Search over biaxial strain in the (0001) plane for a target minimum direct gap of MgZnO2 (R-3m)

At which biaxial strain in the (0001) plane does the minimum direct gap of MgZnO2 (R-3m) come to 2.057 eV, within 0.005 eV? Runs with PBEsol in SIESTA 5.4.2 were made to find out. The structures used here came from an earlier relaxation with PBE. Only the settings 0, +0.75, +1.5 and +2.25 % were available for the runs.

The search began at +1.5 %, which gave 2.096 eV. Too high so far. One run alone could not show the direction, and a second was made at 0 %, with 2.165 eV. From the last two runs, a linear estimate pointed to about +2.35 %. At +2.25 %, the nearest setting available, the result was 2.057 eV. With this the target was reached within the tolerance. The search took three runs in total.